**Finding a crystal with a given formation energy among crystals that contain tungsten**

Using PBEsol in the unnamed plane-wave code, we look through 10 crystals that contain tungsten one by one for a formation energy of -0.5107 eV/atom, within 0.0700 eV/atom.

Earlier calculations provide the mean nearest-neighbour distance for every candidate, shown here.

| candidate | mean nearest-neighbour distance (Å) |
|---|---|
| WO3 (P-42_1m) | 1.794 |
| NiWSe4 (P2/c) | 2.394 |
| TaWSi2Ge2 (Cmmm) | 2.665 |
| WTeO6 (R32) | 1.908 |
| TaAl5CuW (P4/mmm) | 2.662 |
| VWCO (R3m) | 2.055 |
| ThLaW2B8 (Amm2) | 2.051 |
| AgIrWMo (Pmm2) | 2.747 |
| ZrWGe2 (P-6m2) | 2.563 |
| NiW (CsCl type) | 2.569 |

Earlier results for crystals that contain tungsten show that those with a larger mean nearest-neighbour distance mostly have a higher formation energy, which guides the choice. The search begins with NiW, giving 0.3182 eV/atom. This is above the target, so we move to a crystal with a smaller mean nearest-neighbour distance, namely ThLaW2B8 (2.051 Å), which gives -0.5428 eV/atom. This is the crystal in question, found after two runs.